## Si3SnO8 (Immm): adjusting the biaxial strain in the (010) plane to set the minimum direct gap

The task is to find the biaxial strain in the (010) plane that gives Si3SnO8 (Immm) a minimum direct gap of 3.09 eV within 0.07 eV. Each run is a PBE+D3 calculation in CP2K 2026.2. Before these calculations, the structures had been relaxed with PBEsol. Calculations can only be done at -3, -1.5, 0, +1.5 and +3 %.

At -3 %, the first calculation gives 4.14 eV.

The opening run was at the limit of the settings and gave too high a value. All other settings are therefore on the same side, and -1.5 % came next. It returned 3.81 eV.

Linearly, the last two runs point to about +1.8 %. The nearest setting is +1.5 %, and the calculation there gives 3.09 eV.

That result is within the tolerance of the target, which ends the search.